We searched for the pressure at which the density of Mn3CoSi4 (R3) equals 6.386 g/cm³ to within 0.010 g/cm³. All runs used PBE as implemented in VASP. Only the settings 0, 2, 4 and 8 GPa can be computed.

At 0 GPa, the first calculation gave 6.163 g/cm³.

So far the result is too low. It is known that pressure raises the density. The search therefore moves to 2 GPa. There the value is 6.222 g/cm³.

From the last two runs, a linear estimate puts the target at about 7.6 GPa. The run at the nearest setting, 8 GPa, yielded 6.389 g/cm³.

This lies within the tolerance of the target value. No further runs are needed.